This section describes how I searched 13 crystals of four elements for a shear modulus of 61.4 GPa (within 5.0 GPa), computing the shear modulus for each candidate in turn with PET-OMAD-S in UPET.

From earlier calculations, I have the following values of volume per atom for the candidates.

```
candidate   structure  volume per atom (Å³)
Zr2HfCN2           C2                11.952
Mg2Zn3TeS4        R3m                22.212
Al2GaSb2P        P3m1                25.752
Si4Ge2SnC3       P3m1                15.232
GeSnTeSe          R3m                26.312
GaIn4SbAs4      I-4m2                28.294
Al2GaB5N8          Pm                 7.680
Sr2BN2Cl         R-3m                20.166
Ta2WMoP4         Pmm2                14.752
Ta2WSi3C6        P3m1                11.991
HfTa2Nb2C5        P-1                11.198
K2TaAsO6        Fm-3m                11.525
InCdS2Br         C2/m                23.793
```

In earlier results for crystals of four elements, the ones whose volume per atom is larger mostly have a shear modulus that is lower. This trend, which I apply only within crystals of four elements, guided the choice.

For the first candidate, K2TaAsO6, the calculation gives 134.0 GPa. Since the result exceeds the target, the next candidate has a larger volume per atom. I took Sr2BN2Cl (20.166 Å³) and obtained 15.2 GPa. From a linear estimate based on the last two results, the target corresponds to a volume per atom near 16.806 Å³. The closest remaining candidate is Si4Ge2SnC3, with 15.232 Å³. Its result is 62.5 GPa. That is within the tolerance of the target, and I stopped the search at this crystal.